For Hg3Te2S (P3m1), the share of Hg replaced by Zn is sought at which the lattice parameter a comes to 4.220 Å, with a tolerance of 0.020 Å. Each run is a PET-OMat-S calculation in UPET 0.3.1. Calculations are available only at 0, 11.1, 44.4, 77.8 and 100 %.

The search starts at 77.8 %, where the result is 4.286 Å.

A value above the target after one run leaves the direction open, so the next run is placed at 100 %. The result is 4.211 Å.

This meets the target 4.220 Å within the tolerance, and no further run is needed.

Interpolation between the runs places the exact value of 4.220 Å at about 97.3 %.